The question is at which strain along [11-20] under uniaxial stress the phonon-limited electron mobility at 300 K along the stress of MgZnO2 (R3m) reaches 215.4 cm²/(V s), within 0.6 cm²/(V s), and PBEsol calculations in Quantum ESPRESSO are used to find it. Mobilities combine HSE06 bands (VASP) with GGA electron–phonon couplings (Quantum ESPRESSO). We can run the calculation at 0, +0.75, +1.5 and +2.25 % and at no other setting.

Starting at 0 %, the calculation yields 196.6 cm²/(V s).
The first run used the setting at the very end of the range, and its result was too low, so the search continued with the settings on the only side left, beginning with +1.5 %. It gave 214.3 cm²/(V s).
The change was in the right direction, though not enough of it, so the next run continues to +2.25 %. The result is 215.8 cm²/(V s).
That meets the target within the tolerance, so we can stop here.